A volume per atom of 22.98 Å³, within 0.90 Å³, is the target of this search among 12 crystals of space group P-3m1. For each candidate, the volume per atom is obtained from a separate PBE calculation in the unnamed plane-wave code. The following table gives the known mean atomic mass of every candidate.

<table>
<tr><th>candidate</th><th>mean atomic mass (u)</th></tr>
<tr><td>Nb2PdS2</td><td>71.27</td></tr>
<tr><td>Al2As3</td><td>55.75</td></tr>
<tr><td>Ge2Se3</td><td>76.43</td></tr>
<tr><td>SrW2</td><td>151.77</td></tr>
<tr><td>Si4Br3</td><td>50.29</td></tr>
<tr><td>LuY2N3</td><td>65.80</td></tr>
<tr><td>AlGa5N6</td><td>38.30</td></tr>
<tr><td>Ge2Sb2Te</td><td>103.28</td></tr>
<tr><td>Ag3B4</td><td>52.41</td></tr>
<tr><td>Ni2C3</td><td>30.68</td></tr>
<tr><td>ZnCd2Se2S</td><td>80.03</td></tr>
<tr><td>Rb2Zn2P</td><td>66.53</td></tr>
</table>

Among crystals of space group P-3m1, earlier results show that the volume per atom is mostly larger where the mean atomic mass is higher. The candidates are chosen with this in mind. For LuY2N3, the first candidate, the calculated volume per atom is 14.34 Å³. This result is below the target, so a crystal with a higher mean atomic mass is taken next: Ge2Sb2Te, whose mean atomic mass is 103.28 u. It gives 30.82 Å³. A linear estimate from the last two results places the target near a mean atomic mass of 85.45 u. The closest remaining candidate is ZnCd2Se2S, at 80.03 u, which yields 25.44 Å³. Drawing a straight line through the last two points, the target should sit near a mean atomic mass of 69.40 u. Nb2PdS2 is nearest among those left, with 71.27 u, and comes out at 18.78 Å³. From the last two results, a linear estimate points to a mean atomic mass of roughly 76.79 u. Among those left, Ge2Se3 is closest with 76.43 u. It returns 23.32 Å³. This is within the tolerance around the target of 22.98 Å³, so this crystal is the one sought. The search is ended after five runs.